Tuning the maximum zone-centre phonon frequency without LO shift of TiZnO3 (R-3) through the biaxial strain in the (0001) plane

Using PBEsol in the unnamed code, we determine the biaxial strain in the (0001) plane at which TiZnO3 (R-3) attains a maximum zone-centre phonon frequency without LO shift of 673 cm⁻¹, to within 2 cm⁻¹. We compute this quantity only at -1.2, 0, +1.2 and +2.4 %.

The first run, at 0 %, gives 688 cm⁻¹. This is too high, and a single run does not show which way to go, so we add a second run at +2.4 %, which gives 658 cm⁻¹. From a linear estimate, the target lies at about +1.2 %. The nearest setting we can use is +1.2 %, and it yields 673 cm⁻¹. This run satisfies the tolerance and completes the search.